Using PET-OMAD-S in UPET 0.3.1, the entropy at 298 K is calculated for one candidate after another, in order to find which of 12 crystals that contain indium reaches 17.11 J/(K·mol of atoms) within 0.90 J/(K·mol of atoms).

The mean atomic mass is known for every candidate and is given in the following table.

```
candidate,structure,mean atomic mass (u)
LiIn2Ir,Heusler,107
Ga3InP4,I-42m,56
Al2InSbAs2,I-4m2,73
Ga2InCu3O6,C2/m,45
GaInSb2,P-4m2,107
YIn3,Cu3Au type,108
InCu3Rh2O6,C2/m,51
InRh,CsCl type,109
AlIn3As4,I-42m,84
In4AsP3,P-4m2,78
HfInPd2,Heusler,127
InAlN2,R3m,42
```

The choice is guided by earlier results for crystals that contain indium: where the mean atomic mass is higher, the entropy at 298 K is mostly higher as well.

For InCu3Rh2O6, the first candidate, the calculation gives 21.73 J/(K·mol of atoms).

As the value exceeds the target, the next candidate should have a lower mean atomic mass. This is InAlN2, at 42 u, which gives 16.74 J/(K·mol of atoms).

The search is thus complete: this crystal meets the requirement within the tolerance.